For Si7C (C2/m), the biaxial strain in the (001) plane is varied until the mean nearest-neighbour distance is within 0.001 Å of 2.149 Å. All runs use PBEsol in the unnamed code. Runs exist for 0, +0.75, +1.5 and +2.25 % only. Other settings are not covered.

Starting value: 2.133 Å at 0 %.

The current value is too low. Since stretching a crystal usually moves its atoms apart, the next setting is +0.75 %, which gives 2.141 Å.

The last two runs, joined by a straight line, give an estimate of +1.50 %. At +1.5 %, the nearest setting available, the result is 2.148 Å.

This is within the tolerance, and the search ends.